Density of Be2SiSnP4 (I-4) as a function of biaxial strain in the (001) plane

Search over biaxial strain in the (001) plane for Be2SiSnP4 (I-4). Target density: 3.27 g/cm³ ± 0.01 g/cm³. Method MACE-MPA-0, program MACE. Runs are possible only at 0, +1, +2 and +3 %.

Starting at +1 %: 3.23 g/cm³.

Current result: too low. Because stretching a crystal usually lowers its density, 0 % is the setting to try next. The run gives 3.27 g/cm³. That meets the target of 3.27 g/cm³ within tolerance. Search closed after two runs.